Finding the strain along [001] under uniaxial stress that gives ZrNbCN (P4mm) a chosen volume per atom

The task is to find the strain along [001] under uniaxial stress that brings the volume per atom of ZrNbCN (P4mm) to 11.928 Å³, within 0.020 Å³. Each run is a MACE-MPA-0 calculation in MACE. Runs are available only at -3, -1.5, 0, +1.5 and +3 %.

We begin at -1.5 %. The result is 11.842 Å³.

At this point the value is too low. A known fact helps here: stretching a crystal usually gives it more volume. It points the search toward 0 %. The value for 0 % is 11.941 Å³.

This meets the target within the tolerance. The search took two runs.

Exactly 11.928 Å³ would correspond to about -0.20 %, interpolated between the runs.